The aim was to identify, among 12 crystals that contain thorium, a crystal whose transverse speed of sound is 2.905 km/s to within 0.060 km/s, with each candidate calculated in turn by PET-OMat-S in UPET 0.3.1. The mean nearest-neighbour distance of each candidate is known from earlier calculations and is listed in the following table.

| candidate | structure | mean nearest-neighbour distance (Å) |
|---|---|---|
| Th2LaCd3Ir3 | Amm2 | 2.90 |
| ThBi2 | P4/nmm | 3.28 |
| Th2GdFe9 | R3m | 2.61 |
| ThLa2Cd3Ir3 | Amm2 | 2.92 |
| ThAg2 | P6/mmm | 2.98 |
| ThNi2Si2 | I4/mmm | 2.50 |
| ThFe2Si2 | I4/mmm | 2.46 |
| ThRu2Ge2 | I4/mmm | 2.63 |
| Th3Co3Sn2Pb | Amm2 | 2.82 |
| Th2Cu | I4/mcm | 3.02 |
| ThP2 | Pnma | 2.74 |
| Th5Sn3 | P6_3/mcm | 3.22 |

The choice among the candidates is guided by earlier results for crystals that contain thorium, in which a larger mean nearest-neighbour distance mostly came with a lower transverse speed of sound.

1. A first calculation for ThFe2Si2 gives 3.297 km/s.
2. As the result is too high, Th2GdFe9 was taken next because of its larger mean nearest-neighbour distance, 2.61 Å, and it gives 1.779 km/s.
3. On a linear estimate from the two most recent results, the target corresponds to a mean nearest-neighbour distance near 2.50 Å. The closest remaining candidate is ThNi2Si2, at 2.50 Å. Its result is 2.925 km/s.

Since this lies within the tolerance, this crystal is the one that was looked for, and three runs were needed in all.